Calculations with AM05 in SIESTA serve to determine the pressure at which CdAs2 (I4_122) reaches a density of 6.06 g/cm³, within 0.03 g/cm³. The accessible settings are limited to 0, 1.5, 3 and 4.5 GPa, and no intermediate values can be run.

The search starts at 0 GPa, which gives 5.86 g/cm³. So far the result is too low, and pressure raises the density. This points to 3 GPa as the next setting, which yields 6.22 g/cm³.

From a linear estimate through the last two runs, the target lies near 1.7 GPa. The run at 1.5 GPa, the closest available, gives 6.05 g/cm³. This meets the target of 6.06 g/cm³ within the tolerance, and no further runs are needed after three runs.